### Search over strain along [100] under uniaxial stress for a chosen volume per atom of SrHfO3 (Cmcm)

This search determined the strain along [100] under uniaxial stress at which the volume per atom of SrHfO3 (Cmcm) equalled 13.99 Å³ within 0.01 Å³, using PBE in VASP. Calculations could be carried out only at -1, -0.5, 0, +0.5 and +1 %.

Starting at 0 %, the calculation returned 13.90 Å³. +0.5 % was tried next and gave 13.95 Å³. It had been chosen because the value was too low and because stretching a crystal usually gives it more volume. The straight line through the two most recent results crossed the target near +0.90 %. At +1 %, the nearest available setting, the result was 13.99 Å³. This lay within the tolerance, and no further settings were tried.